This entry identifies which of 13 crystals of space group Cc has a minimum direct gap of 2.10 eV, within 0.10 eV. It calculates the minimum direct gap for one candidate at a time with PBE in CP2K. The following table gives the formation energy of each candidate from earlier calculations.

| candidate | formation energy (eV/atom) |
|---|---|
| Au2PbS3 | -0.04 |
| ScSbTe3 | -0.53 |
| YMg2VO6 | -2.61 |
| Lu4NbGaO10 | -3.03 |
| Lu4NbInO10 | -2.95 |
| Ti2N2O | -1.88 |
| Au2SnS3 | -0.16 |
| YMg2PO6 | -2.43 |
| Lu4NbAlO10 | -3.21 |
| Au2SiS3 | -0.32 |
| GaInTe3 | -0.42 |
| Mg2VAlO6 | -2.58 |
| AlCuSeS | -0.73 |

Earlier results for crystals of space group Cc show that those with a higher formation energy mostly have a smaller minimum direct gap. This guides the choice of candidates.

The search starts with GaInTe3, whose minimum direct gap comes out at 0.99 eV.

Since the value lies below the target, the search picks YMg2PO6, whose formation energy of -2.43 eV/atom is lower. It gives 3.52 eV.

Too high. A candidate with a higher formation energy follows, namely AlCuSeS at -0.73 eV/atom, and yields 1.10 eV.

The value is too low, so Ti2N2O, with a lower formation energy of -1.88 eV/atom, comes next and gives 1.44 eV.

The search ends without a match. The results so far and the rule that guides the search place the wanted crystal at a formation energy between -2.43 eV/atom and -1.88 eV/atom, but no untried candidate falls in that range. The closest result belongs to Ti2N2O, at 1.44 eV.